For CaZrPd2Pb (Cmmm), we searched for the pressure at which the lattice parameter a equals 10.544 Å to within 0.004 Å, using PET-OMAD-S as implemented in UPET 0.3.1. Only the settings 0, 1, 2 and 3 GPa are accessible in these calculations.

We started at 0 GPa, which gives 10.595 Å.

At this point the value is too high. It is known that pressure usually shortens the lattice parameters. Following this, we chose 2 GPa, which gives 10.545 Å.

The result falls within the tolerance, which completes the search after two runs.